The aim is to find the biaxial strain in the (001) plane at which the strain normal to the plane of GaAgTeSe (Cc) reaches -3.29 %, within 0.30 %. Calculations with PBEsol in GPAW are used to answer this. Calculations are available only at -2.4, -1.2, +1.2 and +2.4 %, so the question can be answered only for these settings.

A first calculation is made at -1.2 % and gives 1.68 %. It is known that a crystal that is stretched in a plane usually gets thinner across it. With the current value too high, the search therefore continues at +1.2 %, where the result is -1.71 %. Drawing a straight line through the two most recent results puts the target near +2.3 %. The closest setting that can be used, +2.4 %, yields -3.47 %. That value is acceptable, and the search is complete.